The aim is to find, among 15 crystals of space group P2_1/c, one with a minimum direct gap of 5.5 eV, within 0.1 eV. Candidates are calculated one at a time with LDA in Quantum ESPRESSO 7.5. PBEsol was used beforehand to relax the crystal structures.

The mean atomic mass of each candidate is already known and is listed below.

| candidate | mean atomic mass (u) |
|---|---|
| RuSbTe | 116.8 |
| Pb2P2O7 | 53.5 |
| CaLa2TiO6 | 46.2 |
| NbNO | 41.0 |
| WTeO6 | 50.9 |
| La2ZrPbO6 | 67.2 |
| LiCO2 | 12.7 |
| CaLa2HfO6 | 59.2 |
| ZrHfO4 | 55.6 |
| OsSbSe | 130.3 |
| NaCO2 | 16.7 |
| RuSbS | 85.0 |
| BaLa2ZrO6 | 60.2 |
| LiBO2 | 12.4 |
| HfO2 | 70.2 |

Guiding the choice here is a trend from earlier results for crystals of space group P2_1/c, in which a higher mean atomic mass mostly comes with a smaller minimum direct gap. For the first candidate, ZrHfO4, the result is 3.6 eV. LiBO2 follows, as its mean atomic mass of 12.4 u is lower and the last result was too low. The result is 5.5 eV. Here the result falls within the tolerance, identifying this crystal as the one looked for.